The task: find the pressure at which CaSn2PbO6 (P4/mmm) has a band gap of 1.53 eV, give or take 0.06 eV. Calculations with PBE, run in VASP 6.6.1, will answer it. Keep in mind that runs can only be done at the following settings: 0, 4, 8, 12 and 16 GPa.

To begin, a run at 0 GPa yields 1.20 eV.
The first run already used a setting at the end of the range, and its value came out too low. That leaves only the settings on one side of it, so the next run uses 8 GPa. It gives 1.83 eV.
Using a straight line through the two latest results, the estimate is about 4.2 GPa. The closest setting we can use is 4 GPa, and it yields 1.53 eV.
This result is close enough to the target of 1.53 eV, and the search stops here after three runs.